Candidates among crystals of three elements with a prescribed volume per atom

Here the aim was a volume per atom of 15.555 Å³, within 0.700 Å³, among 12 crystals of three elements. Each candidate was calculated in turn at the r2SCAN level in VASP.

Known values of the mean atomic mass for all candidates are given in the following table.

| candidate | mean atomic mass (u) |
|---|---|
| GaInO3 (Pnma) | 47 |
| KNbO3 (R3m) | 36 |
| NaYO2 (P6_3/mmc) | 36 |
| BaFe2P2 (I4/mmm) | 62 |
| CuBS2 (I-42d) | 35 |
| Rb6Br5Cl (C2/m) | 79 |
| CdHg3As8 (C222) | 109 |
| Li2CO3 (C2/m) | 12 |
| Al4RuOs (P2_1/c) | 67 |
| MnAu2Sn (Heusler) | 142 |
| CaCo2O4 (Cmcm) | 32 |
| ZrTiAl6 (I4mm) | 38 |

Guided by earlier results for crystals of three elements, candidates were chosen on the basis that a higher mean atomic mass mostly goes with a larger volume per atom among them.

For Li2CO3, the first candidate, the calculated volume per atom is 8.809 Å³.

Next, GaInO3 was chosen for its higher mean atomic mass of 47 u, since the previous value was too low. It yields 10.584 Å³.

The result falls short of the target. Moving to a higher mean atomic mass, we calculated Rb6Br5Cl (79 u) and obtained 34.417 Å³.

Assuming a linear relation between the last two points, the target corresponds to a mean atomic mass of roughly 54 u. Among the candidates left, BaFe2P2 is closest at 62 u, and it yields 17.736 Å³.

With the results in hand and the search rule applied, the wanted crystal is expected to have a mean atomic mass between 47 u and 62 u. Among the candidates not yet tried, none lies in that range, and the search therefore ends here. The closest value was found for BaFe2P2, namely 17.736 Å³.